The question here is at which biaxial strain in the (0001) plane the volume per atom of TaP (WC type) comes to 16.199 Å³, to within 0.040 Å³. Calculations with PBE in GPAW are used to find it. We are restricted here to a fixed set of settings, namely -1.2, 0, +1.2 and +2.4 %.

Our starting point is 0 %. There the result is 15.961 Å³. We know that stretching a crystal usually gives it more volume. With the current value too low, this points to +2.4 % as the next setting, and the run there gives 16.462 Å³.

A linear estimate from the last two runs points to about +1.1 %. The nearest setting we can use is +1.2 %, and it gives 16.208 Å³. With this, the target of 16.199 Å³ is met within the tolerance, and we stop.